Finding the pressure at which TaW3S8 (Pmm2) reaches a target density

The question addressed here is which pressure brings the density of TaW3S8 (Pmm2) to 8.532 g/cm³, to within 0.040 g/cm³, and it is answered by a series of PBE+D3(BJ) calculations with VASP. The setup permits computations at 0, 2, 4 and 8 GPa, and no further settings are included in the series.

A first calculation at 0 GPa gives a value of 7.742 g/cm³. As the current result is too low and pressure raises the density, the search continues on the side this indicates, with 4 GPa. That run gives 8.203 g/cm³. The linear estimate from the last two runs places the target at roughly 6.9 GPa, so the next run is made at 8 GPa, the nearest setting available. It gives 8.539 g/cm³. With this value inside the tolerance, the search is complete after three runs.